The volume per atom of Ti2CN (Pmmn) should reach 9.548 Å³, within 0.008 Å³. The strain along [010] under uniaxial stress needed for this is found by PBEsol calculations in VASP. The available settings are limited to -0.8, 0, +0.8 and +1.6 %.

A first run at 0 % gives 9.598 Å³.

As the value is too high and stretching a crystal usually gives it more volume, the next run uses −0.8 %. The result is 9.548 Å³.

The result is within tolerance, which ends the search after two runs.